A volume per atom of 24.5 Å³, within 0.1 Å³, was sought for Rb2O (antifluorite) by varying the pressure. All runs were performed with PBEsol in Quantum ESPRESSO. The settings available for the runs are limited to 0, 0.5, 1, 1.5 and 2 GPa.

At 0 GPa, the first calculation yielded 24.9 Å³.

The result up to this point was too high. This, together with the fact that pressure lowers the volume per atom, led to 0.5 GPa being calculated next, and 24.5 Å³ was obtained. With this, the target was reached to within the tolerance after two runs in total.